**Maximum zone-centre phonon frequency without LO shift among crystals that contain yttrium**

Out of 12 crystals that contain yttrium, we want the one with a maximum zone-centre phonon frequency without LO shift of 207 cm⁻¹, within 20 cm⁻¹. Calculations use PBEsol in Quantum ESPRESSO 7.5 and treat one candidate at a time.

The following table gives the known mean atomic mass of each candidate.

\begin{tabular}{lrr}
\hline
candidate & structure & mean atomic mass (u) \\
\hline
YAsO3 & R3m & 42.36 \\
YPd2Si2 & I4/mmm & 71.58 \\
Y3Sc2InN6 & P-3m1 & 46.29 \\
YInN2 & P3m1 & 57.94 \\
LaYS3 & P3m1 & 64.80 \\
YSc2N3 & I4/mmm & 36.81 \\
YGe & Cmcm & 80.77 \\
YScN2 & R3m & 40.47 \\
YSc2InN4 & P2/m & 43.71 \\
YVO4 & I4\_1/amd & 33.97 \\
YCu & CsCl type & 76.23 \\
Y2Ga3N5 & I4/mmm & 45.70 \\
\hline
\end{tabular}

Earlier results for crystals that contain yttrium show that those with a higher mean atomic mass mostly have a lower maximum zone-centre phonon frequency without LO shift. We use this to decide which candidate to try next.

We start with LaYS3 and obtain 288 cm⁻¹. The value exceeds the target. Next is YPd2Si2, with a higher mean atomic mass, namely 71.58 u. The calculation gives 455 cm⁻¹. The value for YPd2Si2 departs from the target, contrary to the guide. The mean atomic mass is evidently not the only thing that matters, so we keep searching. Since the value is too high, we pick YGe, whose mean atomic mass is higher at 80.77 u. The calculation gives 212 cm⁻¹. This is the crystal that meets the target of 207 cm⁻¹, so the search is complete.